A target formation energy among crystals of space group I-4m2

Question: which of 9 crystals of space group I-4m2 has a formation energy of -0.839 eV/atom, within 0.090 eV/atom? The formation energy is calculated with HSE06 in the unnamed code, one candidate at a time.

Already known for all candidates is the mean atomic mass:

```
candidate   mean atomic mass (u)
SrCuAuGe2                     99
Ti2SiGeO8                     27
LuScAs2O8                     41
Be4CdTe5                      79
BaMgAl3                       49
Cd5S4O                        71
Al2CuAsS2                     43
Ga3In5Sb8                    110
Zn3Hg2SeS4                    80
```

Since a higher mean atomic mass has mostly meant a higher formation energy for crystals of space group I-4m2 in earlier results, the next candidate is picked by its mean atomic mass.

First up is LuScAs2O8, at -2.413 eV/atom. The result is too low. Next comes SrCuAuGe2, whose mean atomic mass is higher (99 u). It gives -0.430 eV/atom. The linear estimate from the last two results is a mean atomic mass of about 87 u. The closest remaining candidate is Zn3Hg2SeS4, at 80 u: -0.669 eV/atom. Linear estimate: a mean atomic mass of about 66 u. Nearest remaining candidate Cd5S4O (71 u), result -0.799 eV/atom. With this result the search has found its crystal, after four runs.